The strain along [010] under uniaxial stress is varied until the volume per atom of FeTe2 (Pnnm) comes to 21.684 Å³, within 0.030 Å³. The runs use PBE in the unnamed code. Only -2, -1, 0, +1 and +2 % are possible as settings for the runs.

A first run at 0 % gives 21.358 Å³. The current result is too low, and stretching a crystal usually gives it more volume. The search therefore continues with +2 %, which gives 21.664 Å³. This result is close enough to the target, so no further run is needed.